Target: a mean nearest-neighbour distance of 2.0080 Å for HfTiW2O8 (Pmmm), within 0.0020 Å. The setting varied is biaxial strain in the (010) plane, and each run uses PBE in VASP 6.6.1. Calculations are restricted to -2.4, -1.6, -0.8 and 0 %, with no values in between.

Starting at -2.4 % gives 1.9918 Å.

-0.8 % is chosen next because the value is too low and stretching a crystal usually moves its atoms apart. It gives 2.0112 Å.

With the target bracketed by -2.4 % and -0.8 %, the next run is at -1.6 %, which gives 2.0024 Å.

The search ends without a match. The target of 2.0080 Å falls between the results for neighbouring settings -1.6 % and -0.8 %, yet both miss the tolerance. -0.8 % comes closest, with 2.0112 Å, and linear interpolation puts the target near -1.09 %.